Task: find the biaxial strain in the (0001) plane at which the minimum direct gap of MoSeS (P-3m1) reaches 1.114 eV, within 0.020 eV. Each run calculates the minimum direct gap with GLLB-SC in GPAW 26.7.0. Before these calculations, each structure was relaxed with r2SCAN+D3(BJ). Only the settings -1.6, -0.8, 0 and +0.8 % are available for runs.

Run 1 at −1.6 %: 1.268 eV.
The first run was made at an end of the range, and its value exceeds the target. This leaves settings on one side only, and 0 %, run next, gives 0.957 eV.
Drawing a straight line through the last two runs puts the target at about −0.81 %. The run at −0.8 %, nearest to it, gives 1.115 eV.
With this result inside the tolerance, the search for 1.114 eV is complete.